I have 12 crystals of two elements to choose from, and I want one with a transverse speed of sound of 4.9 km/s within 0.2 km/s. I compute the transverse speed of sound for one candidate at a time, with PET-MAD-S 1.6+D3(BJ) in UPET 0.3.1.

The mean atomic mass of each candidate is already known and is listed below.

```
candidate          mean atomic mass (u)
InP (wurtzite)                    72.90
GeC (P6_3mc)                      42.32
ZnO (zinc blende)                 40.69
CaS (rock salt)                   36.07
TiO2 (Pa-3)                       26.62
InSb (wurtzite)                  118.29
AlN (wurtzite)                    20.49
RuP2 (Pnnm)                       54.34
SiSe2 (I-42d)                     62.01
SiC (zinc blende)                 20.05
SrO (rock salt)                   51.81
ZnS (R3m)                         48.72
```

Earlier results for crystals of two elements show that those with a higher mean atomic mass mostly have a lower transverse speed of sound, and I used this to guide my choice.

1. First I calculated CaS, and the transverse speed of sound is 4.0 km/s.
2. Since the result is too low, I moved to AlN, whose mean atomic mass is lower at 20.49 u. The result is 6.2 km/s.
3. Drawing a straight line through the two latest results suggests a mean atomic mass of roughly 29.70 u. The closest remaining crystal is TiO2, at 26.62 u, which yields 5.0 km/s.

This crystal is the one that matches the target of 4.9 km/s, so the search is complete.